Among 10 germanium vacancies, one with a defect formation energy of 2.9 eV, within 0.3 eV, is to be found. Candidates are calculated one by one with r2SCAN in the unnamed plane-wave code.

Earlier calculations give the outward shift of the neighbours of each candidate, listed in the table below.

<table>
<tr><th>candidate</th><th>crystal structure</th><th>defect</th><th>mean outward shift of neighbours (Å)</th></tr>
<tr><td>Ge</td><td>P6_3/mmc</td><td>Ge vacancy, cell of 47 atoms</td><td>−0.3</td></tr>
<tr><td>Zr3Ti3SiGe2</td><td>P-62m</td><td>Ge vacancy, cell of 26 atoms</td><td>0.0</td></tr>
<tr><td>TiPdGe</td><td>P-62m</td><td>Ge vacancy (next to 3 Pd and 6 Ti), cell of 26 atoms</td><td>−0.1</td></tr>
<tr><td>Ti6Ni16Ge7</td><td>Fm-3m</td><td>Ge vacancy (site 2 of 2), cell of 28 atoms</td><td>−0.1</td></tr>
<tr><td>SiGe2Pb</td><td>Pmn2_1</td><td>Ge vacancy (next to 1 Pb and 3 Si), cell of 31 atoms</td><td>−0.4</td></tr>
<tr><td>CaGe2O5</td><td>P-1</td><td>Ge vacancy (site 3 of 3), cell of 31 atoms</td><td>0.2</td></tr>
<tr><td>GaFe3Ge2</td><td>P6/mmm</td><td>Ge vacancy, cell of 35 atoms</td><td>0.0</td></tr>
<tr><td>Si3GeC2</td><td>Cmc2_1</td><td>Ge vacancy, cell of 23 atoms</td><td>−0.2</td></tr>
<tr><td>Si2Ge3SnN8</td><td>Pm</td><td>Ge vacancy (site 3 of 3), cell of 27 atoms</td><td>0.0</td></tr>
<tr><td>SiGeSn2</td><td>P3m1</td><td>Ge vacancy (next to 3 Si and 1 Sn), cell of 31 atoms</td><td>−0.5</td></tr>
</table>

Earlier calculations on germanium vacancies show that the defect formation energy mostly increases with the outward shift of the neighbours. This rule, which we apply only to germanium vacancies, guides the choice. Our first choice is the Ge vacancy in Zr3Ti3SiGe2, which gives 4.3 eV. This is too high, so we turn to a crystal with a smaller outward shift of the neighbours: the Ge vacancy in TiPdGe, with −0.1 Å. It gives 3.0 eV. That matches the target of 2.9 eV, and the search is complete.